Among 14 crystals of four elements, which has a volume per atom of 29.61 Å³? We accept a deviation of 0.50 Å³. The volume per atom comes from PBE calculations in GPAW, one candidate at a time.

We already have the mean atomic mass for all candidates. The table lists it.

| candidate | structure | mean atomic mass (u) |
|---|---|---|
| Cu2Ag2BrCl3 | Pmm2 | 66.14 |
| CuAgGeSe3 | Cm | 80.16 |
| SrFeS2N | P4/mmm | 44.32 |
| Ga3Ge2BiS8 | C222 | 58.56 |
| VAlCd4O8 | P2/m | 46.83 |
| Ba2ScTaO6 | Fm-3m | 59.66 |
| Al3NiRhRu | P4mm | 57.27 |
| Ba2ZrVS6 | P-3m1 | 60.92 |
| Ba2ZnMoO6 | Fm-3m | 53.20 |
| NaIn2TlC2 | P-6m2 | 80.17 |
| Ga2InSb2As | I-4m2 | 95.45 |
| AlGaCu2S4 | I-4 | 44.00 |
| AuSn2SbS5 | P3m1 | 79.61 |
| HfVAlC | P3m1 | 67.11 |

Earlier results for crystals of four elements link the two properties: a higher mean atomic mass usually means a larger volume per atom. We use this to choose.

First comes AuSn2SbS5, with a result of 24.50 Å³. That is too low. So we take a crystal with a higher mean atomic mass: NaIn2TlC2, at 80.17 u. It gives 20.81 Å³. The result for NaIn2TlC2 went the wrong way. The mean atomic mass does not fully control the result. The search continues. Since the value is too low, the next candidate has a higher mean atomic mass. That is Ga2InSb2As, with 95.45 u. Its result is 29.85 Å³. The search succeeds with Ga2InSb2As, at 29.85 Å³, after three runs.